The question is which pressure brings the change in volume per atom of SnS2 (P6_3mc) to -11.6 % within 0.4 %. I calculate this with r2SCAN+D3(BJ) in VASP. I can give results for 2, 4, 6 and 8 GPa only, since these are the settings at which runs are possible.

Starting at 2 GPa, I get -5.5 %.

At the extreme setting used first, the computed value is too high. The remaining settings lie on a single side, and 4 GPa is taken next. It gives -9.0 %.

From a straight line through the last two points, the target should lie at about 5.5 GPa. The closest setting I can use is 6 GPa, and it gives -11.8 %.

This is within the tolerance, so I stopped after three runs.

The following table gives every run from the steps above, listed in the order I ran them.

```json
[
  {"pressure (GPa)": 2, "change in volume (%)": -5.5},
  {"pressure (GPa)": 4, "change in volume (%)": -9.0},
  {"pressure (GPa)": 6, "change in volume (%)": -11.8}
]
```